**Screening crystals of space group P4mm that contain nitrogen for a target Young's modulus**

Which of 8 crystals of space group P4mm that contain nitrogen has a Young's modulus of 218.99 GPa, within 6.00 GPa? We calculate the Young's modulus one candidate at a time with SevenNet-0 in SevenNet 0.13.0.

The formation energy of each candidate is known from earlier calculations, as listed below.

```json
[
  {"candidate": "HfW2MoN2", "formation energy (eV/atom)": -0.58},
  {"candidate": "HfTi3CN3", "formation energy (eV/atom)": -1.61},
  {"candidate": "ZrHfTi2N4", "formation energy (eV/atom)": -1.76},
  {"candidate": "Nb2Cr2CN", "formation energy (eV/atom)": -0.58},
  {"candidate": "HfVW2N2", "formation energy (eV/atom)": -0.70},
  {"candidate": "HfV3CN3", "formation energy (eV/atom)": -1.04},
  {"candidate": "Sc2Al3GaN6", "formation energy (eV/atom)": -1.21},
  {"candidate": "HfTi2MoN4", "formation energy (eV/atom)": -1.37}
]
```

For crystals of space group P4mm that contain nitrogen, earlier results link a higher formation energy mostly to a lower Young's modulus. This guides the selection.

For HfTi3CN3, the first candidate, the Young's modulus is 364.67 GPa.

Too high. A higher formation energy is needed, so HfVW2N2 (formation energy −0.70 eV/atom) is calculated, giving 251.42 GPa.

Since the value lies above the target, we turn to HfW2MoN2, whose formation energy is higher at −0.58 eV/atom. It gives 223.19 GPa.

The search stops here: this is the crystal sought.